Finding a target effective electron mass among crystals that contain selenium

We are looking among 14 crystals that contain selenium for one with an effective electron mass of 0.469 mₑ, give or take 0.020 mₑ. Candidates are calculated one by one with r2SCAN in VASP. Earlier calculations give the following minimum direct gap for each candidate.

```json
[
  {"candidate": "Ba3SeO2 (P-3m1)", "minimum direct gap (eV)": 2.1},
  {"candidate": "BaHgGeSe4 (Ama2)", "minimum direct gap (eV)": 1.6},
  {"candidate": "La4SeS3O4 (Cm)", "minimum direct gap (eV)": 2.1},
  {"candidate": "AlInSe3 (R-3)", "minimum direct gap (eV)": 0.9},
  {"candidate": "Zn3CdHgSe5 (Imm2)", "minimum direct gap (eV)": 0.9},
  {"candidate": "Zn4CdSe2S3 (R3m)", "minimum direct gap (eV)": 1.8},
  {"candidate": "Pb3TeSeS (P3m1)", "minimum direct gap (eV)": 0.8},
  {"candidate": "ZnAlGaSe4 (I-4)", "minimum direct gap (eV)": 2.5},
  {"candidate": "MgPbSeS (Pmm2)", "minimum direct gap (eV)": 2.1},
  {"candidate": "Cu3AsSe3 (R3c)", "minimum direct gap (eV)": 0.9},
  {"candidate": "Zn2GaAgSe4 (I-42m)", "minimum direct gap (eV)": 1.2},
  {"candidate": "Cu2Se (Pn-3m)", "minimum direct gap (eV)": 1.9},
  {"candidate": "WSe3 (P-42_1m)", "minimum direct gap (eV)": 1.1},
  {"candidate": "Ga2TeSe2 (P1)", "minimum direct gap (eV)": 1.6}
]
```

Within crystals that contain selenium, the effective electron mass is mostly larger when the minimum direct gap is larger, based on earlier results. We lean on that here.

1. We start with Zn3CdHgSe5. Its effective electron mass is 0.088 mₑ.
2. Since the value is too low, we try BaHgGeSe4, which has a larger minimum direct gap of 1.6 eV. Result: 0.473 mₑ.

This crystal fits the requirement, which wraps up the search after two runs.